Among 11 crystals of three elements, the search looks for a density of 7.3 g/cm³, within 0.2 g/cm³. Each candidate is calculated in turn with PET-MAD-S 1.6 in UPET 0.3.1.

Each candidate's mean atomic mass is known beforehand, as listed below.

```
candidate	structure	mean atomic mass (u)
SrBrCl	Cmmm	67.7
Zr2GaBi	Amm2	115.3
NaAgF2	R-3m	42.2
ZnPbTe2	I4/mcm	131.9
ScGaN2	P2/m	35.7
HfGe2N4	R3m	54.3
NaGaF4	R-3m	28.1
LaRuC	P4/nmm	84.0
HfSiGe	Fdd2	93.1
CaHgP	P-62m	90.5
LaAlSi2	P-3m1	55.5
```

Earlier results show a pattern for crystals of three elements. Those with a higher mean atomic mass mostly also have a higher density, which guides the next pick.

Calculated first, SrBrCl has a density of 3.1 g/cm³. Below the target. A higher mean atomic mass is tried with ZnPbTe2 (131.9 u), which gives 7.6 g/cm³. Joining the last two results by a straight line points to a mean atomic mass of about 127.6 u. Among the rest, Zr2GaBi, at 115.3 u, is closest. Its result is 8.7 g/cm³. The rule of thumb fails for Zr2GaBi, whose result moved off target. Since mean atomic mass is not all that counts, more candidates follow. Since the value is above the target, the next choice is HfSiGe, whose mean atomic mass is lower at 93.1 u. The result is 9.2 g/cm³. HfSiGe goes the wrong way despite its mean atomic mass. Other factors count too, and the search continues. To bring the result down toward the target, we choose a lower mean atomic mass: LaRuC with 84.0 u, giving 7.2 g/cm³. This is the crystal that was sought, and the search ends.